Problem: find one of 14 fluorine-doped crystals with a substitution energy of −4.25 eV, allowing 0.30 eV. Calculations use r2SCAN in VASP, one candidate at a time.

Values of change in volume per atom for the candidates, known from earlier calculations, are given in the table.

```json
[
  {"candidate": "Mg7ZnO8", "crystal structure": "P2/m", "defect": "F-doped, cell of 32 atoms", "change in volume (%)": 3.28},
  {"candidate": "AlInO3", "crystal structure": "P6_3/mmc", "defect": "F-doped, cell of 30 atoms", "change in volume (%)": 2.08},
  {"candidate": "Zr3HfCN3", "crystal structure": "P3m1", "defect": "F-doped, cell of 32 atoms", "change in volume (%)": 0.18},
  {"candidate": "AcH2", "crystal structure": "fluorite", "defect": "F-doped, cell of 48 atoms", "change in volume (%)": 0.20},
  {"candidate": "LiGaO2", "crystal structure": "R-3m", "defect": "F-doped, cell of 28 atoms", "change in volume (%)": 3.67},
  {"candidate": "ZrTiCN", "crystal structure": "R3m", "defect": "F-doped, cell of 28 atoms", "change in volume (%)": 1.23},
  {"candidate": "TiMoCN", "crystal structure": "P3m1", "defect": "F-doped, cell of 32 atoms", "change in volume (%)": 0.89},
  {"candidate": "SiO2", "crystal structure": "P4_2/mnm", "defect": "F-doped, cell of 24 atoms", "change in volume (%)": 4.48},
  {"candidate": "CdO", "crystal structure": "rock salt", "defect": "F-doped, cell of 32 atoms", "change in volume (%)": 1.32},
  {"candidate": "Li3PO4", "crystal structure": "Pmn2_1", "defect": "F-doped, cell of 32 atoms", "change in volume (%)": 2.69},
  {"candidate": "Hf4BC3", "crystal structure": "Pm-3m", "defect": "F-doped, cell of 32 atoms", "change in volume (%)": -0.04},
  {"candidate": "IrO2", "crystal structure": "P4_2/mnm", "defect": "F-doped, cell of 24 atoms", "change in volume (%)": 1.11},
  {"candidate": "Li3ClO", "crystal structure": "Pm-3m", "defect": "F-doped, cell of 40 atoms", "change in volume (%)": 2.78},
  {"candidate": "SiGeO4", "crystal structure": "Cmmm", "defect": "F-doped, cell of 24 atoms", "change in volume (%)": 3.86}
]
```

For fluorine-doped crystals, earlier results indicate that the substitution energy is mostly higher where the change in volume per atom is larger. The choice of candidates follows this trend.

Start with F-doped Mg7ZnO8. The result is 2.79 eV.

The value exceeds the target, so the choice moves to a smaller change in volume per atom. F-doped Hf4BC3 (−0.04 %) gives −4.43 eV.

Since this agrees with the target −4.25 eV, the crystal sought has been found.